Among 12 crystals of three elements, the one with a band gap of 2.80 eV is to be found, to within 0.20 eV. The candidates are calculated one at a time in GPAW with PBE0@PBE. For the relaxation of the crystal structures, which was done before these calculations, PBE had been used. The following table lists the mean atomic mass of each candidate, which is already known.

| candidate | mean atomic mass (u) |
|---|---|
| GeSnO4 (P-42_1m) | 42.6 |
| Al5GaN6 (P31m) | 24.1 |
| Rb2GeS3 (C2/m) | 56.6 |
| SiGeO4 (Pmmm) | 27.5 |
| Ca3PbF8 (Pm-3m) | 40.0 |
| Na6PbO5 (I4mm) | 35.4 |
| Pb5TeS4 (C2/m) | 129.2 |
| SrCO3 (Pnma) | 29.5 |
| NaSrP (P-62m) | 47.2 |
| Mg3Se2S (P3m1) | 43.8 |
| Zr3HfS8 (P1) | 59.1 |
| ZnCd2S3 (I-4m2) | 64.4 |

From earlier results it is known that, for crystals of three elements, the band gap is mostly smaller when the mean atomic mass is higher. This rule, which is limited to crystals of three elements, is followed here.

To begin with, the band gap of Pb5TeS4 is calculated. It is 1.55 eV. The value is too low. The next candidate is therefore ZnCd2S3, whose mean atomic mass of 64.4 u is lower, and 2.87 eV is found for it. With this crystal the target is reached, so no further candidates need to be calculated.